The aim is to locate the share of Bi replaced by Y for which the density of BiCl3 (ReO3 type) comes to 3.4 g/cm³ within 0.1 g/cm³, using PBEsol in Quantum ESPRESSO. We can run the calculation at 0, 25, 50, 75 and 100 % and at no other setting.

Starting at 25 %, the calculation yields 3.1 g/cm³. That is lower than wanted. To find out in which direction to move, a second run was done at 50 %, with the result 2.8 g/cm³. Drawing a straight line through the two most recent points puts the target near 0 %, so the next run is at 0 %, the closest setting available, and it yields 3.4 g/cm³. This is close enough to the target of 3.4 g/cm³, and the search ends after three runs.